**Finding the thickness of a film with (001) faces that gives SrSi2 (P4_332) a chosen mean nearest-neighbour distance**

My aim was to find the thickness of a film with (001) faces for which the mean nearest-neighbour distance of SrSi2 (P4_332) comes to 2.629 Å with an accuracy of 0.001 Å. I did this with PBEsol in the unnamed plane-wave code. I could only run the calculations at 4.9, 6.5, 8.1 and 9.7 Å.

I started at 6.5 Å and got 2.607 Å. The first result was too low. To see which direction would bring it up, I also calculated at 9.7 Å and got 2.629 Å. Because this result is within the tolerance of the target, I did not need any further runs.